Calculations with PBE in SIESTA are used to find the thickness of a film with (10-10) faces at which the density of states near the Fermi level of NiRu (R-3m) equals 1.84 states/eV per atom within 0.02 states/eV per atom. The available settings are 3.8, 4.5, 5.3 and 6 Å. No other setting can be run.

The search begins at 4.5 Å, with a result of 2.06 states/eV per atom. Too high, but the direction is not yet clear from a single run. A second run at 3.8 Å gives 2.20 states/eV per atom.

Wrong direction. Going to the other side, at 6 Å, the result is 1.85 states/eV per atom. That result is within the tolerance, and the search stops after three runs.